To find which of 15 crystals of four elements reaches a formation energy of −1.5313 eV/atom (within 0.0400 eV/atom), I calculated candidates one after the other using PBEsol in VASP.

Below is the mean atomic mass of each candidate, which was known beforehand.

| candidate | structure | mean atomic mass (u) |
|---|---|---|
| SrCaIr3O8 | R3m | 64.0 |
| HfTa2Si4Ge2 | C222 | 88.7 |
| Cr4FeNiS8 | F-43m | 41.4 |
| Fe4TeSeO12 | Cmmm | 34.6 |
| Ba2ZnCoS4 | P4/mmm | 65.9 |
| Y3Sc4InN8 | Pmmm | 42.1 |
| Zn2SnSeS2 | Imm2 | 65.4 |
| CdHgSeO | P3m1 | 102.0 |
| InNi4Sn2Sb | I4/mmm | 88.6 |
| Cd8Te4SeS3 | P3m1 | 99.1 |
| Cs2AgSbCl6 | Fm-3m | 70.8 |
| Zn6Te2SeS3 | P3m1 | 68.6 |
| Zn2CdSe2S | I-4m2 | 72.2 |
| ZnCd3SeS3 | Ima2 | 72.2 |
| Na2LiN3O6 | Imm2 | 15.9 |

The guide here was a trend from earlier results for crystals of four elements, in which a higher mean atomic mass mostly comes with a higher formation energy.

Starting with CdHgSeO, I got a formation energy of −0.4194 eV/atom. With the result too high, Y3Sc4InN8 came next because of its lower mean atomic mass (42.1 u). It gave −1.6548 eV/atom. With the result too low, SrCaIr3O8 came next because of its higher mean atomic mass (64.0 u). It gave −1.5237 eV/atom. This one fits, and the search ended after three runs.